At which share of Sc replaced by Y does the lattice parameter c of Sc3Al (P6_3/mmc) reach 5.0519 Å, within 0.0030 Å? We answer this with r2SCAN calculations in VASP. The settings available for the runs are 0, 5.56, 8.33 and 16.67 %, and no others.

At 0 %, the first result is 5.0419 Å. The value from the first run, made at the extreme setting, is too low. With only one direction left, we take 8.33 % next. The result is 5.0635 Å. Following a straight line through the two latest results, the target should lie near 3.9 %. The run at 5.56 %, the nearest setting, gives 5.0581 Å. No setting meets the tolerance. The target 5.0519 Å falls between 0 % and 5.56 %, two neighbouring settings, and the closer of the two is 5.56 % at 5.0581 Å. Interpolating linearly between them gives about 3.4 %.